Here we look for a crystal with a mean nearest-neighbour distance of 2.66 Å, within 0.03 Å, among 14 crystals that contain vanadium. One candidate at a time is calculated with PET-OMat-S using UPET. We already know the mean atomic mass of all candidates. It is listed below.

| candidate | mean atomic mass (u) |
|---|---|
| VMoCl2F6 (Fm-3m) | 33.18 |
| VSi3C4 (P3m1) | 22.91 |
| VMoAs2 (P-3m1) | 74.18 |
| BaSrVSbO6 (F-43m) | 49.36 |
| VFe4 (Fmmm) | 54.86 |
| V2CdO6 (C2/m) | 34.48 |
| TaVS5 (I4mm) | 56.03 |
| MgVAsP (P-6m2) | 45.29 |
| Hf2V4C5 (R-3m) | 56.44 |
| VGeN2 (R-3m) | 37.90 |
| VTl3Se4 (I-43m) | 122.50 |
| VW (P4/nmm) | 117.39 |
| V4Fe4N (Imm2) | 49.02 |
| Ca2HfVO6 (P4/mmm) | 40.56 |

Since earlier results for crystals that contain vanadium show that a higher mean atomic mass mostly comes with a larger mean nearest-neighbour distance, the mean atomic mass gives us a hint about where to look. To start, we calculate VSi3C4 and obtain 1.90 Å. That falls short, so the next candidate is VW, with a higher mean atomic mass of 117.39 u. Its result is 2.66 Å. That value is close enough to the target of 2.66 Å, and this crystal is the one the search was after. It took two runs.